# Finding the share of Zn replaced by Mg that gives Zn6Al3GaO12 (Cm) a chosen formation energy

For Zn6Al3GaO12 (Cm), we search for the share of Zn replaced by Mg at which the formation energy equals -1.97 eV/atom within 0.03 eV/atom. All runs use PBE in SIESTA. Only 0, 16.7, 50, 83.3 and 100 % are available as settings for the runs.

We start at 100 % and obtain -2.60 eV/atom.

We start at the end of the available settings, and the value comes out too low. The remaining settings all lie on one side, so we take 50 % next and find -2.30 eV/atom.

We continue in the same direction to 16.7 % and get -2.09 eV/atom.

The value approaches the target without reaching it, so we run at 0 %. The result is -1.99 eV/atom.

This matches the target -1.97 eV/atom within the tolerance, so no further run is needed. The search uses four runs.

All runs from the steps above appear below, in the order of calculation.

| share replaced (%) | formation energy (eV/atom) |
|---|---|
| 100 | -2.60 |
| 50 | -2.30 |
| 16.7 | -2.09 |
| 0 | -1.99 |